A series of LDA calculations in GPAW 26.7.0 was undertaken to establish the pressure at which the volume per atom of GaBN2 (Pmm2) lies within 0.040 Å³ of 10.210 Å³. It should be noted that results can be obtained only at 0, 1.5, 3 and 4.5 GPa.

The initial run was made at 0 GPa and produced 10.891 Å³.
Because pressure lowers the volume per atom, a value that is too high indicates which side of the range to pursue. The run at 3 GPa was chosen on that basis and yields 10.234 Å³.
The search is therefore complete, having required two runs in total.